We determine, with PBE in VASP 6.6.1, the pressure at which MgHgPb3Te5 (R3m) attains a lattice parameter a of 4.440 Å to within 0.008 Å. Calculations are available only at 0, 2, 4 and 6 GPa.

We begin at 0 GPa and obtain 4.509 Å.

The value is too high. Since pressure usually shortens the lattice parameters, the next setting is 2 GPa, which gives 4.442 Å. This satisfies the tolerance, and the search is complete after two runs.